Goal: a minimum direct gap of 6.33 eV (within 0.02 eV) for AlBN2 (P3m1), reached by changing the biaxial strain in the (0001) plane. Calculations were done with G0W0@PBE in VASP 6.6.1. Structure relaxation had been done in advance, with PBEsol. Only the settings -2, -1, 0, +1 and +2 % were available for the runs.

Starting at 0 %, we obtained 6.65 eV.

Because the value was too high and one run gave no direction, we made a second run at +2 %. It came out at 6.32 eV.

This was within the tolerance, so the search ended after two runs.